The following question is considered: at which biaxial strain in the (001) plane is a mean nearest-neighbour distance of 3.7283 Å obtained for Cs2BrCl (P4mm), within 0.0020 Å? It is answered by calculations with PBE in CP2K 2026.2. The settings open to calculation are restricted to -1.5, -1, -0.5 and 0 %.

A value of 3.7393 Å results from the first run, at 0 %. Because the current result is too high and stretching a crystal usually moves its atoms apart, the search proceeds to -1 %. The value found there is 3.7180 Å. If the last two runs are joined by a straight line, the target is reached at about -0.52 %. The nearest setting that can be used is -0.5 %, where the value is 3.7286 Å. This is within the tolerance, and the search ends.